The goal is a mean nearest-neighbour distance of 1.9143 Å, within 0.0400 Å. The candidates are 13 crystals of two elements. We compute them one by one using PBE in GPAW. The mean atomic mass is available for all candidates. Here are the values:

```
candidate	structure	mean atomic mass (u)
CeO	rock salt	78.1
Si5Sn3	C2/c	62.1
AlCo	NiAs type	43.0
Fe4C	Pm-3m	47.1
SnS2	Fd-3m	60.9
Ga3Ge2	P4/mbm	70.9
Si7C3	Imm2	23.3
HfTi	Cmmm	113.2
CuSn2	I4/mmm	100.3
WP	WC type	107.4
SnTe	rock salt	123.2
FeNi	CsCl type	57.3
Fe5Ni3	Im-3m	56.9
```

For crystals of two elements, a higher mean atomic mass mostly goes with a larger mean nearest-neighbour distance. That is what earlier results show. So it guides which candidate we pick.

The search begins with Fe5Ni3. Its mean nearest-neighbour distance is 2.4765 Å.

Above target. We go to Si7C3, with its lower mean atomic mass of 23.3 u, and get 1.9146 Å.

This meets 1.9143 Å within the tolerance. So the search has found its crystal.